To find the shear strain between [1-100] and [11-20] at which LaAlO3 (R-3c) has a minimum direct gap of 4.53 eV within 0.02 eV, runs at several settings are calculated with MGGAC in VASP 6.6.1. The calculations start from structures that had already been relaxed with HSE06. Calculations are available only at 0, +1.2, +2.4 and +3.6 %.

The first run, at +2.4 %, gives 4.45 eV. The result lies below the target. Since one run cannot show the direction, a second one is made at +3.6 %. It yields 4.40 eV.

By a linear estimate from the last two runs, the target lies at about +0.5 %. The closest setting that can be used is 0 %, and it gives 4.76 eV. Since the target falls between the values at 0 % and +2.4 %, a run is made at +1.2 %, which lies in between. It gives 4.52 eV. Since the value is now within the tolerance, no further runs are needed. The search took four runs in all.